For Ta3SbO10 (Pm), the strain along [010] under uniaxial stress is varied until the minimum direct gap reaches 3.19 eV, within 0.02 eV. Each value comes from HSE06@PBE in GPAW 26.7.0. Structure relaxation was done earlier, with PBE. Only the settings 0, +0.75, +1.5 and +2.25 % are available for runs.

The search begins at +1.5 %, with a result of 2.87 eV. Too low, but one run alone gives no direction. A second run at +2.25 % gives 2.72 eV.

From a linear estimate the target lies at about -0.10 %. Running at the nearest setting, 0 %, yields 3.18 eV. With this result inside the tolerance, the search is complete.